Here we search among 11 crystals of two elements for one with a density of 10.61 g/cm³, within 0.30 g/cm³. Each candidate is calculated in turn with rev-vdW-DF2 in VASP. The mean atomic mass needs no new calculation. The values for all candidates are these:

| candidate | structure | mean atomic mass (u) |
|---|---|---|
| As2O3 | Fd-3m | 39.57 |
| HfO2 | P4_2/nmc | 70.16 |
| MnPb | P2_13 | 131.07 |
| CoGe | P2_13 | 65.78 |
| B2Te3 | R-3c | 80.88 |
| PtRu3 | Cu3Au type | 124.57 |
| ClF3 | Cmc2_1 | 23.11 |
| CuO | rock salt | 39.77 |
| CrS2 | I-42d | 38.71 |
| BiTe | P-3m1 | 168.29 |
| CrBr2 | CdI2 type | 70.60 |

For crystals of two elements, earlier results suggest that the density is mostly higher where the mean atomic mass is higher. We let this guide the search.

We start with CoGe, which gives 8.83 g/cm³.

The value is too low. B2Te3 has a higher mean atomic mass, namely 80.88 u, so it comes next, giving 5.00 g/cm³.

The result for B2Te3 moved away from the target, against the rule of thumb, so the mean atomic mass is not all that counts. We carry on with the search. To bring the result up, we choose MnPb, whose mean atomic mass is higher at 131.07 u. The calculation gives 10.86 g/cm³.

This crystal meets the target of 10.61 g/cm³ within the tolerance, which ends the search after three runs.